This section locates, by LDA calculations in GPAW, the pressure for which the lattice parameter a of Si4PbC7 (P-6) equals 5.2880 Å within 0.0008 Å. Calculations are available only at 0, 1, 2 and 3 GPa.

We begin at 0 GPa, which gives 5.3034 Å. The value so far is too high. Since pressure usually shortens the lattice parameters, the next run used 1 GPa, which gave 5.2981 Å. A straight line through the last two runs reaches the target at about 2.9 GPa. The nearest available setting, 3 GPa, gives 5.2879 Å. The result meets the target of 5.2880 Å within the tolerance, ending the search after three runs.